On the choice of share of Se replaced by S for a given band gap of MoTeSe (single layer)

Calculations with rSCAN, performed in GPAW 26.7.0, are used to determine the share of Se replaced by S at which the band gap of MoTeSe (single layer) equals 1.03 eV to within 0.02 eV. Calculations are available only at the following settings: 0, 33.3, 66.7 and 100 %.

A first calculation is made at 33.3 % and returns 1.28 eV. The value is too high. Since one run alone does not indicate the direction, a further calculation is performed at 0 %. It yields 1.33 eV. As the value moved away from the target, the setting is changed in the opposite direction, to 100 %. This yields 1.03 eV. The result lies within the tolerance, so the search is concluded.